We determine, through calculations with vdW-DF-cx in SIESTA, the biaxial strain in the (10-10) plane at which the volume per atom of GaIn3N4 (P3m1) equals 15.51 Å³ within 0.03 Å³. Runs were possible at 0, +1.2, +2.4 and +3.6 % and at no other settings, which limits the question to these points.

At 0 %, the initial run gives 14.89 Å³.

The value so far was too low. Because stretching a crystal usually gives it more volume, the next run used +1.2 %, which gave 15.09 Å³.

Following a linear estimate of about +3.7 % from the last two runs, we take the closest available setting, +3.6 %, which gives 15.51 Å³.

That is close enough to the target of 15.51 Å³, and the search is complete after three runs.